Among 12 crystals of space group P-62m that contain silicon, a crystal is sought whose volume per atom equals 15.6 Å³ to within 0.1 Å³. Candidates are calculated one after the other with PBEsol in Quantum ESPRESSO. The table below lists the candidates together with their mean atomic masses, which are already known.

\begin{tabular}{lr}
\hline
candidate & mean atomic mass (u) \\
\hline
Pt2Si & 139 \\
NbReSi & 102 \\
TiIrSi & 89 \\
Pt6Si2Pb & 159 \\
TiNiSi & 45 \\
Pt6Si2Ge & 144 \\
MnPdSi & 63 \\
Pd2Si & 80 \\
ScAuSi & 90 \\
TaMnSi & 88 \\
NbWSi & 102 \\
TiPdSi & 61 \\
\hline
\end{tabular}

For crystals of space group P-62m that contain silicon, earlier results indicate that the volume per atom is mostly larger where the mean atomic mass is higher. The choice of the next candidate follows this.

The first crystal calculated is TaMnSi, with the result 13.3 Å³. The result lies below the target. Moving to a higher mean atomic mass, the next candidate is Pt6Si2Pb, at 159 u, and it gives 15.8 Å³. A straight line through the last two results puts the target at a mean atomic mass of about 153 u. Of the remaining candidates, Pt6Si2Ge comes nearest (144 u), and it gives 14.6 Å³. The search ends here without a match. Taken together with the guiding rule, the results so far place the mean atomic mass of the wanted crystal between 144 u and 159 u, yet none of the untried candidates falls in this interval. The closest result, obtained after three runs, was that of Pt6Si2Pb, at 15.8 Å³.